This section determines the biaxial strain in the (001) plane at which the mean nearest-neighbour distance of SrNb2C2 (P2/m) reaches 2.2234 Å, within 0.0004 Å, using r2SCAN calculations in VASP 6.6.1. Runs can be carried out at -3, -2, -1 and 0 %, and at no other setting.

The opening run is made at 0 % and gives 2.2171 Å.

The value from the first run, made at the end of the available range, is too low. The search accordingly moves to the settings that remain on one side, beginning with -2 %, which gives 2.2233 Å.

The target of 2.2234 Å is thereby met within the tolerance, and the search ends after two runs.